**Finding a crystal with the wanted mean nearest-neighbour distance among crystals that contain germanium**

This page follows a search among 11 crystals that contain germanium for a mean nearest-neighbour distance of 2.60 Å, within 0.03 Å. Each candidate gets its own PBEsol calculation in GPAW. We start from the mean atomic mass, already known for all candidates:

```
candidate         mean atomic mass (u)
GeSn3Se4 (R3m)                   93.08
SrHfZn6Ge3 (P-6)                 79.66
CsKGe2Br6 (Pm)                   79.67
TaGe2 (P6_222)                  108.74
ZrNbSiGe (Pmmm)                  71.21
WMoSi2Ge2 (Aem2)                 80.20
Zn2GeSnN4 (Pc)                   47.27
Cu2HgGeTeS3 (Cm)                 78.01
Ni2Ir2SiGe3 (Pm)                 93.48
SiGeAs2O (Cc)                    53.31
Pd2SiGe (P2_1/c)                 78.39
```

We choose candidates using a trend from earlier results for crystals that contain germanium: where the mean atomic mass is higher, the mean nearest-neighbour distance is mostly larger.

We start with Zn2GeSnN4, which gives 1.94 Å.

We need a higher result, so we take GeSn3Se4, with a higher mean atomic mass of 93.08 u. The calculation gives 2.77 Å.

From the last two points, a straight line gave about 83.70 u for the mean atomic mass at the target. WMoSi2Ge2, with 80.20 u, was nearest among those left and gave 2.62 Å.

The search therefore ends with this crystal as the one we are looking for.